Using MACE-MPA-0+D3(BJ) in MACE 0.3.16, we calculate the maximum zone-centre phonon frequency without LO shift of 14 crystals of space group I4/mmm that contain oxygen in sequence until one reaches 549.2 cm⁻¹ within 20.0 cm⁻¹.

The mean atomic mass of each candidate is already known and listed below.

```
candidate,mean atomic mass (u)
BaO2,56
Ba4Sb2O,116
Gd2SeO2,85
LiCuO,29
BaLi2Ta2O7,52
La2ZnO4,58
Sr2SiO4,38
Ba3Sn2O7,63
Lu2MgO4,63
Gd2TeO2,95
LiAuO,73
Bi2SeO2,106
Ba3Lu2O6,78
Gd2SO2,76
```

Among crystals of space group I4/mmm that contain oxygen, previous calculations indicate that those with a higher mean atomic mass tend to have a lower maximum zone-centre phonon frequency without LO shift. The search uses this trend.

The first candidate is Gd2TeO2, with a maximum zone-centre phonon frequency without LO shift of 489.5 cm⁻¹. The value is too low. Next comes Gd2SeO2, with a lower mean atomic mass of 85 u, giving 512.1 cm⁻¹. From a straight line through the latest two points, the target corresponds to a mean atomic mass of about 69 u. We calculate LiAuO (73 u), the closest match, and obtain 627.6 cm⁻¹. A straight line through the last two results puts the target at a mean atomic mass of about 81 u. Of the remaining candidates, Ba3Lu2O6 comes nearest (78 u) and gives 548.5 cm⁻¹. This is the crystal sought, and the search ends after four runs.